# Selecting from crystals of space group P4/mmm by transverse speed of sound

The task: find one of 9 crystals of space group P4/mmm whose transverse speed of sound is 2.8 km/s, within 0.1 km/s. We calculate candidates one by one with PET-OMat-S in UPET.

The mean atomic mass needs no new calculation. The table shows it for each candidate.

| candidate | mean atomic mass (u) |
|---|---|
| LaInN2 | 70.4 |
| Ta2PtW | 185.2 |
| AlCo2Cu | 52.1 |
| MnCo | 56.9 |
| Mg4SiGe | 33.0 |
| SrCuO2 | 45.8 |
| In4CuAu | 120.0 |
| Al2NiCu | 44.1 |
| Zr2ZnPd | 88.6 |

We draw on earlier results for crystals of space group P4/mmm. In these, a higher mean atomic mass mostly means a lower transverse speed of sound. That steers the choice. First we calculate MnCo. We get 3.7 km/s. Too high. In4CuAu has a higher mean atomic mass, 120.0 u. Its result is 1.6 km/s. We draw a straight line through the last two points. It predicts the target near a mean atomic mass of 83.9 u. The closest remaining candidate is Zr2ZnPd (88.6 u). Its result is 1.8 km/s. This is too low. So we pick a crystal with a lower mean atomic mass: LaInN2, with 70.4 u. It gives 2.9 km/s. This is within the tolerance of the target, and the search stops after four runs.